### Matching a target net spin moment per atom within crystals of space group Pm

12 crystals of space group Pm are candidates. Target net spin moment per atom: 0.138 μB, within 0.020 μB. Each is calculated in turn with PBEsol in Quantum ESPRESSO.

From earlier calculations, the candidates have the following densities of states near the Fermi level.

```
candidate    DOS within 0.2 eV of the Fermi level (states/eV per atom)
TiAl3N4                                                           0.33
Co3Ni3Si2Ge                                                       0.87
MnCo2Pd5                                                          0.97
Fe2NiPtB4                                                         0.36
CoIr5Si2Ge                                                        0.78
CoPtRu2Si4                                                        0.30
Fe3CoB4                                                           0.70
Fe2CoNiB4                                                         0.53
Co3IrSi4                                                          0.43
V2CoPtSi4                                                         0.50
MnCrB7C                                                           0.29
Co2NiRuGe4                                                        0.49
```

Earlier results for crystals of space group Pm show that those with a higher density of states near the Fermi level mostly have a larger net spin moment per atom. This guides the choice.

1. Beginning with CoIr5Si2Ge, the result is 0.176 μB.
2. This is too high, so a crystal with a lower density of states near the Fermi level is taken next: Fe3CoB4, whose density of states near the Fermi level is 0.70 states/eV per atom. It gives 0.415 μB.
3. Fe3CoB4 moved away from the target, against the rule of thumb, so density of states near the Fermi level is not all that counts. The search continues. To bring the result down, V2CoPtSi4 was tried, having a lower density of states near the Fermi level of 0.50 states/eV per atom. It gives 0.030 μB.
4. Linear estimate from the last two results: density of states near the Fermi level about 0.56 states/eV per atom. Closest remaining is Fe2CoNiB4, at 0.53 states/eV per atom, giving 0.144 μB.

It is within tolerance, so this is the crystal sought.